Using PBEsol in GPAW, I searched for the share of Ti replaced by Zr at which Ti2PTe2 (single layer) has a density of states near the Fermi level of 0.470 states/eV per atom, within 0.004 states/eV per atom. Settings other than 0, 25, 50, 75 and 100 % could not be run, so only those values are covered.

The first run, at 50 %, gives 0.445 states/eV per atom. To see which way to go from a value that is too low, a second run at 25 % is needed. It gives 0.461 states/eV per atom.

Based on a straight line through the previous two runs, about 11 % should do it. Running at 0 %, the nearest option, gives 0.472 states/eV per atom. With that, the target is met within tolerance and no further runs are needed.